**Pressure needed for a chosen lattice parameter a in Co2NiSi6 (P-3m1)**

Question: at which pressure does the lattice parameter a of Co2NiSi6 (P-3m1) reach 3.7446 Å, within 0.0020 Å? We answer this with PBEsol calculations in VASP 6.6.1. Runs can be done at 0, 2, 4, 6 and 8 GPa and nowhere else. Any answer has to come from one of these settings.

Run 1 is at 0 GPa and gives 3.7584 Å. The last result is too high. The relevant physics is that pressure usually shortens the lattice parameters. 4 GPa lies on the side this suggests. Its result is 3.7332 Å. A straight line through the last two runs reaches the target at about 2.2 GPa. The nearest available setting is 2 GPa, which gives 3.7456 Å. The result falls within the tolerance. The search is done, with three runs in total.

Below is a record of each run. The first row is the first run made.

| pressure (GPa) | a (Å) |
|---|---|
| 0 | 3.7584 |
| 4 | 3.7332 |
| 2 | 3.7456 |